**Finding the strain along [001] under uniaxial stress that gives HfGeO4 (Cmmm) the desired volume per atom**

The aim here is to find the strain along [001] under uniaxial stress at which the volume per atom of HfGeO4 (Cmmm) reaches 11.167 Å³ within 0.005 Å³, using SevenNet-l3i5 calculations in SevenNet 0.13.0. Runs are available at -2.4, -1.6, -0.8 and 0 % and at no other settings, which means the setting in question can only be one of these.

The initial run is made at 0 % and gives 11.227 Å³. It is known that stretching a crystal usually gives it more volume. With the current value too high, this pointed the search toward -1.6 %, and the run there gave 11.164 Å³. Since the value is within the tolerance, the search ends at this run, having used two runs in total. An interpolation between the runs places the exact value of 11.167 Å³ at roughly -1.524 %.